**Strain along [1-100] under uniaxial stress and the minimum direct gap of Mo2SeS3 (P3m1)**

The aim is to find the strain along [1-100] under uniaxial stress at which the minimum direct gap of Mo2SeS3 (P3m1) reaches 1.351 eV, within 0.009 eV. Calculations with r2SCAN in GPAW 26.7.0 are used to answer this. The calculations start from structures previously relaxed with PBE+D3(BJ). Runs can be carried out at 0, +1.2, +2.4 and +3.6 %, and at no other settings.

A first calculation is made at 0 % and gives 1.406 eV.

Because the opening run at the extreme end of the range already produced a value above the target, the search could move in one direction only. At +1.2 % the result was 1.347 eV.

Since the target of 1.351 eV is met within the tolerance, the search stops here.